Worked exercise: using PBE+D3(BJ) in VASP 6.6.1, determine the biaxial strain in the (0001) plane for which the density of states near the Fermi level of LuNbSe4 (P-6m2) equals 1.10 states/eV per atom to within 0.01 states/eV per atom. It should be borne in mind that the computations are limited to -1, -0.5, 0, +0.5 and +1 %.

The opening run is made at 0 %, and it returns 1.07 states/eV per atom. Since the result is too low and its trend is not yet known, a second calculation is carried out at −1 %, giving 1.02 states/eV per atom. The straight line through the last pair of points crosses the target at about +0.60 %, so the next run is at +0.5 %, the nearest setting. It yields 1.10 states/eV per atom. The run at +0.5 %, giving 1.10 states/eV per atom, satisfies the condition, and the search ends after three runs.